Share of Al replaced by Ga needed for a chosen mean nearest-neighbour distance in Al2AsP (Pmc2_1)

For Al2AsP (Pmc2_1), we look for the share of Al replaced by Ga that brings the mean nearest-neighbour distance to 2.420 Å, to within 0.002 Å, using GFN1-xTB calculations in tblite. The available settings are limited to 0, 25, 50 and 75 %.

First up is 0 %, giving 2.389 Å.
Run one used an extreme setting, and its value was too low. That leaves settings on one side only, and 50 % comes next, giving 2.400 Å.
Still not far enough, although the direction was right. At 75 %, the result is 2.420 Å.
This result is within tolerance, and the search is done.